# A search through crystals that contain oxygen for a given band gap

The task is to find a crystal among 10 crystals that contain oxygen whose band gap is 2.66 eV. A deviation of 0.10 eV is allowed. We calculate one candidate after another with PBE+rVV10L+U in VASP 6.6.1. The structures used here come from an earlier relaxation with PBE.

For all candidates, the mean atomic mass is known in advance. It is listed below.

```
candidate          structure  mean atomic mass (u)
Ti2MnCdO6                 R3                    36
TiZn2GeO6                 R3                    35
CrTl2Pb2O6            I4/mmm                    88
Tl2FePb2O6            I4/mmm                    89
Tl2CuPb2O6            I4/mmm                    89
TiTa3O8               P4/mmm                    60
SrTiO3                I4/mcm                    37
HfTiPb2O6             P4/mmm                    74
TiSnPb2O6             P4/mmm                    68
SrTiO3      cubic perovskite                    37
```

Earlier data on crystals that contain oxygen help here. In these, the band gap is mostly smaller where the mean atomic mass is higher. This tells us which candidate to try.

1. The first candidate is Tl2CuPb2O6. Its band gap comes out as 0.00 eV.
2. The last result is too low. We therefore try SrTiO3 (I4/mcm), whose mean atomic mass of 37 u is lower. This gives 2.43 eV.
3. The result is below the target. The next candidate should have a lower mean atomic mass. We take TiZn2GeO6, whose mean atomic mass is 35 u. It gives 3.12 eV.
4. Too high. We move to a higher mean atomic mass and choose Ti2MnCdO6 (36 u). The result is 2.65 eV.

This is the crystal we were looking for. The search stops here.